Which of 10 crystals that contain arsenic has a minimum direct gap of 2.033 eV, within 0.040 eV? We calculate the minimum direct gap with optB88-vdW in CP2K, one candidate at a time. All calculations start from crystal structures relaxed with PBE. The table below lists the mean atomic mass of each candidate, which is already known.

```
candidate          mean atomic mass (u)
Ga2In4AsP5 (Pm)                    69.0
Al4In3As2P5 (Cm)                   54.1
AlGa4As5 (R3m)                     68.0
Al3InAs4 (R3m)                     61.9
Al3As2P (P3m1)                     43.6
Al3Ga3As5N (Pmm2)                  56.6
Al4GaSbAs4 (R3m)                   59.9
Al3InAs3P (R3m)                    56.4
Al6Sb3AsP2 (Cm)                    55.3
Al6Sb2As3P (P3m1)                  55.1
```

Among crystals that contain arsenic, a higher mean atomic mass usually goes with a smaller minimum direct gap, according to earlier results. This helps us decide which candidate to try next.

Our first calculation is for Al3InAs3P, with a result of 0.900 eV.

The value lies below the target, so we turn to Al3As2P, whose mean atomic mass of 43.6 u is lower. It comes out at 2.049 eV.

This is the crystal that meets the target, found after two runs.